For NaGaSi2O6 (C2/c), where does the lattice parameter a hit 9.97 Å, to within 0.02 Å, as we vary the share of Si replaced by Ge? We find out with PBEsol in VASP 6.6.1. Now, runs can be done at 0, 25, 50, 75 and 100 %, but not at any other setting.

Our opening run at 0 % yields 9.61 Å. An extreme setting was tried first, and its value is too low. The search therefore moves to the remaining side, starting with 50 %, which yields 9.79 Å. We're heading in the right direction, just not far enough yet. Going on to 100 % gives 9.98 Å. That is within the tolerance of the target, so the search stops here. Interpolated between the runs, the setting for exactly 9.97 Å would be about 97.4 %.